At which biaxial strain in its plane does the mean nearest-neighbour distance of TaS2 (single layer) reach 2.5003 Å, within 0.0040 Å? This question is answered by calculations with r2SCAN in the unnamed plane-wave code. Each run must use one of the following settings: 0, +1, +2 and +4 %.

The first run, at 0 %, gives 2.4725 Å. It is known that stretching a crystal usually moves its atoms apart. With the present value too low, the search therefore continues with +2 %, and the result is 2.4908 Å. A linear estimate from the last two runs places the target near +3.0 %. We therefore run at +4 %, the closest setting available, and obtain 2.5104 Å. No available setting meets the tolerance. The target of 2.5003 Å falls between the results for the neighbouring settings +2 % and +4 %, and the closest result is that of +2 %, namely 2.4908 Å. Linear interpolation between the two places the target at about +3.0 %.

All of the runs discussed so far are collected in the following table, in the order of execution.

```
strain (%)	mean nearest-neighbour distance (Å)
0	2.4725
2	2.4908
4	2.5104
```